Calculations with vdW-DF-cx in SIESTA 5.4.2, done one candidate at a time, were used to find which of 13 crystals that contain oxygen has a band gap of 4.49 eV, within 0.20 eV. Each candidate already has a calculated formation energy from earlier work. These are the values:

| candidate | structure | formation energy (eV/atom) |
|---|---|---|
| CsNbO3 | cubic perovskite | -2.606 |
| Li3Al2GaO6 | C2/m | -2.650 |
| BaCa3Pd2O6 | C2 | -2.322 |
| HfMnBr2O2 | Pmm2 | -2.233 |
| HfO2 | P4_2/nmc | -3.737 |
| SnO | rock salt | -1.066 |
| AlInO3 | R-3c | -2.522 |
| KLaSn2O6 | P4/mmm | -2.356 |
| TiIn3O6 | R3 | -2.016 |
| WO2 | rutile | -2.073 |
| CaCoO2 | P4/mmm | -2.175 |
| NaLaHf2O6 | Amm2 | -3.546 |
| GePbO2 | Cm | -1.206 |

In crystals that contain oxygen, the formation energy and band gap have mostly moved in opposite directions in earlier results: a higher formation energy, a smaller band gap. That is used to pick the next candidate.

1. Starting with WO2, the band gap comes out as 0.00 eV.
2. The result is too low. NaLaHf2O6, whose formation energy is -3.546 eV/atom and so lower, gives 3.54 eV.
3. Since the value is too low, a lower formation energy is needed. HfO2, with -3.737 eV/atom, gives 4.59 eV.

That is close enough to 4.49 eV to be within the tolerance, so this crystal is the one sought.